The question addressed here is what biaxial strain in the (0001) plane gives GaBPN (P3m1) a Poisson's ratio of 0.18, allowing a deviation of 0.01. It is answered by calculations with PBEsol in Quantum ESPRESSO. Calculations are available only at -3, -1.5, 0, +1.5 and +3 %.

A first calculation at 0 % gives a value of 0.21. Being above the target, the first value does not by itself indicate how to proceed, so +3 % is tried next and gives 0.18. This result is close enough to the target, within the stated tolerance, and the search ends at this point.